Finding the biaxial strain in the (010) plane that gives WMo3Te8 (Pmm2) a target volume per atom

We determine the biaxial strain in the (010) plane at which WMo3Te8 (Pmm2) has a volume per atom of 25.1 Å³. The tolerance is 0.1 Å³. Calculations use rev-vdW-DF2 as implemented in VASP. Calculations are available only at -1.6, -0.8, 0, +0.8 and +1.6 %.

We begin with 0 %, which gives 25.4 Å³. The current result is too high. It is known that stretching a crystal usually gives it more volume. This points to -1.6 %, which yields 24.8 Å³. A straight line through the last two runs reaches the target near -0.80 %. The nearest available setting is -0.8 %. It gives 25.1 Å³. The target, 25.1 Å³, is thus met within the tolerance. In total the search took three runs.